We seek the thickness of a film with (11-20) faces at which the ionisation energy of BeTe (wurtzite) comes to 5.261 eV, within 0.040 eV. Each run is a calculation with PBEsol in Quantum ESPRESSO. Before these calculations, the structures were relaxed with PBE. Only the settings 4, 8, 12 and 16 Å can be computed.

A first calculation at 4 Å gives 5.951 eV. With the first run at the edge of the range and its value too high, one side of the range is closed. The next run is at 12 Å. Its value is 5.367 eV. The last step went the right way but not far enough. The next run, further on at 16 Å, gives 5.245 eV. With this result the target is met within the tolerance. In total the search took three runs.